Which of 10 crystals that contain nitrogen has an effective hole mass of 0.660 mₑ, within 0.060 mₑ? To find out, I calculated the effective hole mass with PBEsol in Quantum ESPRESSO for one candidate after another. Each candidate's band gap is known from earlier calculations and is given in the following table.

| candidate | band gap (eV) |
|---|---|
| B8P3N5 (Cm) | 0.986 |
| GaInP2N4O2 (P1) | 3.049 |
| CaCN2 (R-3m) | 3.533 |
| ZrSi3Ge2N8 (R-3m) | 0.737 |
| YSc2GaN4 (Pmmm) | 0.473 |
| TiSiN2O (Cc) | 2.508 |
| Al2GaN3 (C222) | 3.181 |
| Al5GaN6 (R3) | 3.670 |
| Al2Ga5InN8 (I-4m2) | 1.710 |
| Sc2AsN (Cm) | 0.975 |

Earlier results show that, among crystals that contain nitrogen, a larger band gap mostly goes with a larger effective hole mass. This guided which candidate I tried next. I started with Sc2AsN, whose effective hole mass came out as 0.489 mₑ. The result was below the target, so the next run was B8P3N5, with its larger band gap of 0.986 eV. It gave 0.321 mₑ. With B8P3N5 the value moved away from the target, which the rule of thumb did not predict. The band gap is not the whole story, and I continued. Since the result was too low, the next candidate needed a larger band gap. I chose Al2Ga5InN8, with 1.710 eV, and got 0.435 mₑ. A linear estimate from the last two results points to a band gap of about 3.139 eV. Among those left, Al2GaN3 with 3.181 eV comes closest, and its result was 0.611 mₑ. This crystal is the one I was looking for, so the search ends here.